### Dependence of the electron affinity of Sb2Se3 (single layer) on biaxial strain in its plane

The biaxial strain in its plane is sought at which Sb2Se3 (single layer) has an electron affinity of 4.296 eV, with a tolerance of 0.020 eV. Calculations with PBE in GPAW 26.7.0 decide the question. The set of permitted settings is restricted to -2, -1, 0, +1 and +2 %.

A first calculation at +2 % returns 4.609 eV. With +1 %, the next run gives 4.540 eV. This setting was chosen because the first run, made at the outermost available setting, gave a value above the target, which leaves settings on one side only. A straight line through the last two runs reaches the target at about -2.5 %. The nearest available setting is -2 %, which gives 4.303 eV. With this result the target of 4.296 eV is reached within the tolerance, and the search stops.